Here we go through 13 crystals of space group Fm-3m, calculating the formation energy of one at a time with PBEsol in GPAW 26.7.0, until one reaches -2.006 eV/atom within 0.080 eV/atom. The mean nearest-neighbour distance of each candidate is known from previous calculations and is given in the table.

| candidate | mean nearest-neighbour distance (Å) |
|---|---|
| Tl2SnF6 | 2.219 |
| Sr2ZnTeO6 | 2.107 |
| Al2SnPbO6 | 2.026 |
| TiSnPb2O6 | 2.136 |
| Ba2NiWS6 | 2.528 |
| Cs3BiCl6 | 3.031 |
| Cs2GaAgCl6 | 2.664 |
| BaCaTi2O6 | 2.123 |
| TaAlGe2O6 | 2.046 |
| Co6NiRuSi16 | 2.313 |
| Ca2ZrHfO6 | 2.212 |
| Cs2SnI6 | 3.142 |
| Na6S2ClO8F | 1.858 |

The choice is guided by a trend seen in earlier results for crystals of space group Fm-3m: a larger mean nearest-neighbour distance mostly means a higher formation energy. Our first choice is Ba2NiWS6, with a result of -1.034 eV/atom. Too high, so we pick a smaller mean nearest-neighbour distance. For Al2SnPbO6, with 2.026 Å, we get -1.858 eV/atom. A straight line through the last two points reaches the target at a mean nearest-neighbour distance near 1.936 Å. The best match left is Na6S2ClO8F, with a mean nearest-neighbour distance of 1.858 Å, which gives -1.975 eV/atom. This crystal meets the target of -2.006 eV/atom, so the search stops after three runs.